We want to know the strain along [0001] under uniaxial stress for which the density of BaPbSO (R3m) comes to 6.47 g/cm³ within 0.01 g/cm³. Calculations with PBE, carried out in VASP 6.6.1, will tell us. Only -2, -1, 0, +1 and +2 % are available as settings for the runs, and any answer must be chosen from among them.

At 0 %, where we start, the calculation gives 6.50 g/cm³. Our current result is too high, and we know that stretching a crystal usually lowers its density. This tells us which side of the range to search, and the next run, with +1 %, gives 6.47 g/cm³. Since the value now falls within the tolerance, no further runs are needed, and the search finishes after two runs.